### Searching crystals of space group Fm-3m for a chosen elastic constant C11

Among 12 crystals of space group Fm-3m, which one has an elastic constant C11 of 297 GPa (within 10 GPa)? We compute candidates singly with MACE-MPA-0 in MACE 0.3.16. Earlier calculations give the mean nearest-neighbour distance of each candidate, as the following table lists.

```
candidate  mean nearest-neighbour distance (Å)
Sr2ZrSnO6                                 2.24
Cs2HfCl6                                  2.76
NaLuZr2O6                                 2.24
K2TaI6                                    3.08
Mg7Hf                                     3.18
Ni7Pd                                     2.54
Li3Zn                                     2.79
Rb2SeBr6                                  2.89
Mg7Ti                                     3.14
Mg7Zr                                     3.18
Cs2TeI6                                   3.27
Ca2AlSbO6                                 2.08
```

To choose candidates, we use a trend from earlier results: among crystals of space group Fm-3m, a larger mean nearest-neighbour distance mostly comes with a lower elastic constant C11.

First we compute Mg7Zr and find an elastic constant C11 of 52 GPa.

That is too low, so we take a crystal with a smaller mean nearest-neighbour distance: Ni7Pd, with 2.54 Å. It gives 281 GPa.

Too low, so we turn to a smaller mean nearest-neighbour distance and pick Sr2ZrSnO6 (2.24 Å). The result is 292 GPa.

With this the target 297 GPa is reached, and this crystal is our answer. The search uses three runs.